Problem: at which pressure does the lattice parameter a of TaSbO5 (I4mm) reach 5.323 Å, within 0.002 Å? Calculations with PBE in CP2K answer this. Only the following settings are available: 0, 3, 6 and 12 GPa.

At 0 GPa, the first run gives 5.357 Å. The value so far is too high. Since pressure usually shortens the lattice parameters, the next setting is 3 GPa, which gives 5.338 Å. Drawing a straight line through the last two results puts the target at about 5.4 GPa, so 6 GPa is run next and gives 5.323 Å. That result is close enough to the target of 5.323 Å, and the search stops after three runs.